Problem: at which strain along [001] under uniaxial stress does the volume per atom of Zn7HgTe7Se (Pm) reach 29.400 Å³, within 0.030 Å³? Calculations with PBE in VASP answer this. Runs can be carried out at -2, -1, 0, +1 and +2 % and at no other setting.

At -1 %, the first run yields 29.460 Å³. With the value too high, the next setting is chosen on the side indicated by physics: stretching a crystal usually gives it more volume. This gives -2 %, with the result 29.303 Å³. The search ends without a match. The neighbouring settings -2 % and -1 % give results on either side of 29.400 Å³, and both lie outside the tolerance. The nearer of the two is -1 % (29.460 Å³). Linear interpolation places the target at about -1.4 %.